## Screening of crystals of space group Pmmm that contain boron for a given maximum zone-centre phonon frequency without LO shift

Calculations with PET-OMat-S in UPET were used to find which of 11 crystals of space group Pmmm that contain boron has a maximum zone-centre phonon frequency without LO shift of 804.93 cm⁻¹, within 7.00 cm⁻¹. We calculated one candidate at a time. Previous calculations give the bulk modulus of all candidates. They are summarised in the table that follows.

| candidate | bulk modulus (GPa) |
|---|---|
| TiAlB4 | 218 |
| HfAlB4 | 199 |
| Ti2TaNbB8 | 267 |
| Cr3GaB4 | 217 |
| ScAlB4 | 182 |
| Zr2NbMoB8 | 253 |
| NbAlB4 | 235 |
| Zr2TaMoB8 | 257 |
| ZrAlB4 | 187 |
| Zr2MnMoB8 | 248 |
| Zr2TiMoB8 | 249 |

Among crystals of space group Pmmm that contain boron, a higher bulk modulus mostly goes with a lower maximum zone-centre phonon frequency without LO shift, according to earlier results. We use this to guide the search.

The first candidate was Zr2TiMoB8, with a maximum zone-centre phonon frequency without LO shift of 790.15 cm⁻¹. The last result fell short of the target. We therefore moved to a lower bulk modulus and calculated Zr2MnMoB8 (248 GPa), obtaining 807.84 cm⁻¹. It is therefore the crystal that was looked for. The search required two runs.